Which of the crystals that contain cadmium has the wanted minimum direct gap?

In this exercise, the minimum direct gap of 10 crystals that contain cadmium is calculated one at a time with rSCAN in VASP 6.6.1 until one comes within 0.100 eV of 1.796 eV. Structures were not relaxed with the method used here but earlier, with r2SCAN.

Below, the known mean atomic mass of each candidate is listed:

```
candidate,structure,mean atomic mass (u)
CdCN2,R-3m,38.1
Sc4ZnCdO8,F-43m,34.7
CaCdSn6S8,P-42m,70.1
ZnAl4CdO8,F-43m,29.6
CdAs2,I4_122,87.4
Mg2ZnCdO4,P3m1,36.3
Zn4CdO5,I-4m2,45.4
CaZn6CdS8,P-42m,50.1
Mg3Zn2CdO6,Pm,34.3
CdP2,I4_122,58.1
```

The choice is guided by earlier results for crystals that contain cadmium, where a smaller minimum direct gap is mostly found together with a higher mean atomic mass.

1. First, CdAs2 is calculated, giving 1.141 eV.
2. Too low. A lower mean atomic mass is needed, so CaCdSn6S8 (70.1 u) is next, giving 0.397 eV.
3. The result for CaCdSn6S8 moved away from the target, against the rule of thumb, so mean atomic mass is not all that counts. The search goes on. Since the result is too low, we pick a crystal with a lower mean atomic mass, namely CaZn6CdS8 (50.1 u), and get 2.438 eV.
4. Next, a linear estimate from the last two results gives a mean atomic mass of about 56.4 u, so CdP2 (58.1 u) is calculated. It gives 1.759 eV.

The search among the candidates therefore ends with this crystal, whose result lies within the tolerance.